This part looks for the strain along [111] under uniaxial stress that gives ZnS (zinc blende) a mean nearest-neighbour distance of 2.3600 Å, within 0.0003 Å. All runs use MACE-MPA-0 in MACE 0.3.16. The settings we can compute are limited to -1.5, -0.75, 0, +0.75 and +1.5 %.

The starting point is +0.75 %, with a result of 2.3606 Å. With the value too high at this point, the physics helps: stretching a crystal usually moves its atoms apart. Following that, the next setting is 0 %, which gave 2.3589 Å. The search ends without a match. Results for 0 % and +0.75 %, two neighbouring settings, fall on either side of 2.3600 Å, and neither is close enough. The nearest is +0.75 %, which gave 2.3606 Å. Interpolating linearly between them gives about +0.49 % for the target.